The task is to find the pressure at which Ca (fcc) has an elastic constant C11 of 21.60 GPa, within 0.90 GPa. I use PET-OMAD-S in UPET 0.3.1 for the calculations. I can only run the calculations at 0, 1.5, 3 and 6 GPa, so the answer must be picked from these settings.

The first calculation is at 1.5 GPa. It gives 26.41 GPa. This is too high, and one run does not tell me which way to go. So I make a second run at 6 GPa, which gives 40.50 GPa. The linear estimate from the last two runs is about 0.0 GPa. I use 0 GPa, the nearest available setting, which gives 22.20 GPa. This meets the target of 21.60 GPa within the tolerance, and the search stops.